Search among films with (100) faces that contain chlorine for a target surface energy

This search covers 9 films with (100) faces that contain chlorine. It looks for a surface energy of 0.134 J/m², within 0.030 J/m². Each run is a PBEsol calculation in the unnamed code for a single candidate.

Earlier calculations give the mean nearest-neighbour distance for every candidate. The table lists them.

\begin{tabular}{lrrr}
\hline
candidate & crystal structure & film & mean nearest-neighbour distance (Å) \\
\hline
SrCl2(100) & Pnnm & 13.2 Å & 2.83 \\
CsCuBrCl2(100) & Cmcm & 14.5 Å & 2.64 \\
SmClO(100) & P4/nmm & 3.9 Å & 2.40 \\
Cs3Rb3IBr2Cl3(100) & Cmm2 & 8.7 Å & 3.42 \\
Na3LiAgBr2Cl3(100) & Imm2 & 7.9 Å & 2.60 \\
K2Na3Cl5(100) & I4/mmm & 6.3 Å & 2.83 \\
PbClF(100) & P4/nmm & 8.1 Å & 2.52 \\
Sr2FeClO3(100) & P4/nmm & 9.7 Å & 2.23 \\
SrBiClO2(100) & Cmcm & 11.4 Å & 2.36 \\
\hline
\end{tabular}

Earlier results for films with (100) faces that contain chlorine show a trend. Those with a larger mean nearest-neighbour distance mostly have a lower surface energy. This guides the choice of candidates. The first calculation is for SmClO(100). The result is 0.419 J/m². The last result is too high. A crystal with a larger mean nearest-neighbour distance is next. This is K2Na3Cl5(100), with a mean nearest-neighbour distance of 2.83 Å. It gives 0.278 J/m². Too high. The next pick is Cs3Rb3IBr2Cl3(100), whose mean nearest-neighbour distance is larger, at 3.42 Å. It gives 0.150 J/m². The tolerance is met. This crystal is the result of the search.